# Screening crystals of two elements for a target minimum optical phonon frequency

r2SCAN calculations in the unnamed plane-wave code, one candidate at a time, seek a minimum optical phonon frequency of 117.00 cm⁻¹ (within 8.00 cm⁻¹) among 10 crystals of two elements.

Earlier calculations provide the bulk modulus of every candidate, listed below.

| candidate | bulk modulus (GPa) |
|---|---|
| LaIn3 (Cu3Au type) | 54.8 |
| LuAl2 (cubic Laves) | 91.2 |
| InSn (NiAs type) | 45.4 |
| WC (WC type) | 403.6 |
| Ga2Pt (antifluorite) | 133.7 |
| AuPd (P4/mmm) | 170.2 |
| RuSi (P2_13) | 222.0 |
| TaW2 (I4/mmm) | 277.4 |
| Cu2O (Pn-3m) | 127.3 |
| WSi2 (I4/mmm) | 233.6 |

For crystals of two elements, earlier results link a higher bulk modulus mostly to a higher minimum optical phonon frequency. The search uses this to choose candidates.

For LaIn3, the first candidate, the minimum optical phonon frequency is 67.60 cm⁻¹. The result is too low, so LuAl2 follows, with a higher bulk modulus of 91.2 GPa. It yields 115.88 cm⁻¹. This crystal meets the target 117.00 cm⁻¹ within the tolerance and ends the search after two runs.